The task is to find which of 8 crystals that contain magnesium has a mean nearest-neighbour distance of 2.10 Å, within 0.03 Å. The mean nearest-neighbour distance is computed with LDA in SIESTA 5.4.2, one candidate at a time. The candidates and their known mean atomic mass are listed below.

```
candidate,structure,mean atomic mass (u)
Mg2CdHg2Se5,I-4m2,95.7
MgScTe2I,I-4m2,90.3
LiMgN,half-Heusler,15.1
MgZnSnO4,Imma,38.9
Mg2Cd4SeS5,P3m1,61.5
Mg2SeS,Cm,39.9
NaMgAs,P4/nmm,40.7
Mg3ZnO4,Pmmm,25.3
```

In earlier results for crystals that contain magnesium, candidates with a higher mean atomic mass mostly showed a larger mean nearest-neighbour distance. That trend guides the selection here.

1. The calculation for NaMgAs, our first candidate, returns 2.74 Å.
2. To bring the value down toward the target, we try a lower mean atomic mass. Mg3ZnO4, at 25.3 u, gives 2.09 Å.

That meets the requirement, and this crystal is the one the search was after. The search took two runs.